At which uniaxial strain along z does the pressure of SiC (zinc blende) come to 1.30 GPa, within 0.50 GPa? This was answered with LDA calculations in the unnamed code. Runs were possible only at -3, -2.5, -2, -1.5, -1, -0.5, +0.5, +1.5, +2.5 and +3 %.

The search started at +0.5 %, which gave -1.14 GPa.

The last value came out too low. As stretching a crystal lowers the pressure in it, the appropriate side was clear, and -1.5 % produced 3.55 GPa.

A straight line through the last two runs reached the target at about -0.54 %. The nearest available setting, -0.5 %, gave 1.16 GPa.

That met the target of 1.30 GPa within the tolerance, which closed the search.